I went looking among 15 crystals that contain tin for one with a maximum zone-centre phonon frequency without LO shift of 669 cm⁻¹ (tolerance 20 cm⁻¹), running VASP with optB86b-vdW on one candidate after another.

Earlier calculations give the mean nearest-neighbour distance for each candidate, as follows:

\begin{tabular}{lrr}
\hline
candidate & structure & mean nearest-neighbour distance (Å) \\
\hline
ThSn3 & Cu3Au type & 3.343 \\
TiSnS4 & P-3m1 & 2.507 \\
SiSn3C4 & P-43m & 2.029 \\
Ca3SnO & Pm-3m & 2.595 \\
NiPt2Sn & P4/mmm & 2.783 \\
CdSn3Pb2Te6 & P4/mmm & 3.118 \\
NiCuPdSn & Pmmm & 2.674 \\
GeSn & zinc blende & 2.667 \\
SnO & P4/nmm & 2.243 \\
Mg2Sn & antifluorite & 2.936 \\
Re3SnC & Pm-3m & 2.246 \\
SiSn & Pmma & 2.524 \\
Co2NiSn & P4/mmm & 2.607 \\
In2Sn & antifluorite & 3.114 \\
NiAu2Sn & P4/mmm & 2.838 \\
\hline
\end{tabular}

Among crystals that contain tin, a larger mean nearest-neighbour distance has mostly gone with a lower maximum zone-centre phonon frequency without LO shift in earlier results. I let that steer which candidate to try.

The first crystal I calculated was Mg2Sn, which gave 214 cm⁻¹. Too low. Next I took SiSn3C4, whose mean nearest-neighbour distance is smaller (2.029 Å), and got 682 cm⁻¹. So this is the crystal I was looking for, and I stopped after two runs.